The goal was to identify which of 12 crystals of space group P3m1 has a minimum direct gap of 2.599 eV to within 0.080 eV. For this purpose, the minimum direct gap was calculated with MS2 in VASP, one candidate after another. Prior to these calculations, the crystal structures were relaxed with PBEsol. For all candidates, the mean atomic mass is available in advance and is summarized below.

| candidate | mean atomic mass (u) |
|---|---|
| Al2AsP | 39.96 |
| ScInN2 | 46.95 |
| AlGa4BN6 | 33.39 |
| Al2InSb2As | 81.20 |
| Zn2NCl | 45.05 |
| Zn4CdS5 | 53.42 |
| Al2SbP | 51.67 |
| TiSiSn2O8 | 36.78 |
| BaAlSiH | 48.35 |
| SiGe3 | 61.49 |
| Mg6TeSeS4 | 40.05 |
| AlGa4InN6 | 42.06 |

Earlier results for crystals of space group P3m1 link a higher mean atomic mass to a smaller minimum direct gap in most cases, and this tendency served as a guide in choosing among them.

The first candidate, Al2InSb2As, gives a minimum direct gap of 0.660 eV.

This is below the target, so we turned to a crystal with a lower mean atomic mass, namely Zn4CdS5 (53.42 u), which gives 1.867 eV.

A straight line through the last two results puts the target at a mean atomic mass of about 36.57 u. Of those left, TiSiSn2O8 comes nearest (36.78 u), and it gives 3.411 eV.

Going by a linear estimate through the last two results, the target lies at a mean atomic mass near 45.53 u. Among the remaining crystals, Zn2NCl is closest with 45.05 u, and it gives 0.157 eV.

A straight line through the last two results puts the target at a mean atomic mass of about 38.84 u. Of the candidates left, Al2AsP comes nearest, with 39.96 u. It gives 2.571 eV.

The crystal thus meets the target of 2.599 eV within the tolerance and is the one the search was aimed at.